Runs with PBEsol in VASP 6.6.1 are used to find the biaxial strain in the (11-20) plane at which NbN (WC type) has a product of resistivity and mean free path of 66.60 ×10⁻¹⁶ Ω m², to within 1.00 ×10⁻¹⁶ Ω m². Calculations are available only at the following settings: -2, -1, 0, +1 and +2 %.

The first run, at 0 %, gives 57.10 ×10⁻¹⁶ Ω m². This is too low, and one run does not show which way to move, so a second run is made at -1 %. It gives 51.36 ×10⁻¹⁶ Ω m². The last two runs, joined by a straight line, point to about +1.7 %. The nearest setting that can be used is +2 %, giving 66.50 ×10⁻¹⁶ Ω m². This value is acceptable, being within the tolerance, and the search concludes with three runs in all.

The complete record of these runs follows, arranged in the order in which they were performed.

```
strain (%)  resistivity × mean free path (×10⁻¹⁶ Ω m²)
0                                                57.10
-1                                               51.36
2                                                66.50
```